The aim of this part of the work was to locate the biaxial strain in the (001) plane for which the band gap of Al4As3P (Cm) equals 2.62 eV within a tolerance of 0.01 eV. The calculations were carried out with GLLB-SC in GPAW. Structural relaxation had been carried out separately with PBEsol before the properties were computed. Since runs are possible only at -2.25, -1.5, -0.75 and 0 %, the answer is restricted to these values.

The search started from 0 %, which gives a value of 2.92 eV. With the first run at the edge of the range giving too high a value, the search could continue in one direction only, and the run at -1.5 % then gave 2.73 eV. From a linear estimate through the previous two runs, the target should lie at about -2.37 %. The closest setting that can be used is -2.25 %, and it gives 2.62 eV. This is close enough to the target of 2.62 eV to fall within the tolerance, which ended the search.